The goal is to find the thickness of a film with (10-10) faces that gives MgO (P6_3/mmc) an electron affinity of 2.07 eV, within 0.01 eV. Calculations with PBE in CP2K are used for this. We were limited to runs at 9.1, 12.2, 15.2 and 18.3 Å.

The search begins at 15.2 Å. Here the result is 2.09 eV. The first result is too high. It is not yet clear which way to go. To find out, a run at 9.1 Å follows. It gives 2.16 eV. The direction of the last step was wrong. A run on the other side, at 18.3 Å, gives 2.07 eV. This value is close enough to 2.07 eV. No further runs are needed.